Using PBE in Quantum ESPRESSO, we calculate the volume per atom of CoCuPt (P3m1) at several settings of the biaxial strain in the (0001) plane, looking for the one that gives 13.658 Å³ within 0.040 Å³. Runs are available at 0, +1.5, +3 and +4.5 % and at no other settings.

Starting at 0 %, the calculation returns 13.138 Å³. The value so far is too low. We know that stretching a crystal usually gives it more volume, so the next setting to try is +3 %. It gives 13.635 Å³. This lies within the tolerance, so we are done.